**The biaxial strain in the (001) plane needed for a given mean nearest-neighbour distance of Ga2Cu (P4/mmm)**

For Ga2Cu (P4/mmm), the question is which biaxial strain in the (001) plane gives a mean nearest-neighbour distance of 2.5210 Å, with a tolerance of 0.0007 Å. The runs use PBEsol in SIESTA 5.4.2. Calculations are available only at 0, +1.5, +3 and +4.5 %.

The first run, at 0 %, gives 2.5117 Å.

So far the value is too low. It is known that stretching a crystal usually moves its atoms apart, and this points to +1.5 % as the next setting. The calculation there gives 2.5152 Å.

Drawing a straight line through the last two results puts the target near +4.0 %. The run is made at +4.5 %, the nearest available setting, and gives 2.5264 Å.

On a straight line through the last two runs, the target falls at roughly +3.1 %. The next run is therefore at +3 %, which gives 2.5206 Å.

The result is within the tolerance, and with that the search is complete after four runs.

Each of the runs described so far appears in the table below, in the order in which it was carried out.

<table>
<tr><th>strain (%)</th><th>mean nearest-neighbour distance (Å)</th></tr>
<tr><td>0</td><td>2.5117</td></tr>
<tr><td>1.5</td><td>2.5152</td></tr>
<tr><td>4.5</td><td>2.5264</td></tr>
<tr><td>3</td><td>2.5206</td></tr>
</table>